Which share of Au replaced by Pd gives Au (fcc) the wanted volume per atom

We search for the share of Au replaced by Pd that brings the volume per atom of Au (fcc) to 17.2 Å³, allowing 0.1 Å³, using PBEsol in SIESTA 5.4.2. Only the settings 0, 12.5, 62.5, 75 and 100 % can be computed, and the search is restricted to them.

A first run at 100 % yields 14.5 Å³. Run one was made at the edge of the available settings. Its value was too low, which leaves settings on one side only. Setting 62.5 % comes next and gives 15.5 Å³.

The value moved toward the target without reaching it. At 0 %, further on, the result is 17.3 Å³. That meets the target of 17.2 Å³ within the tolerance. The search ends after three runs.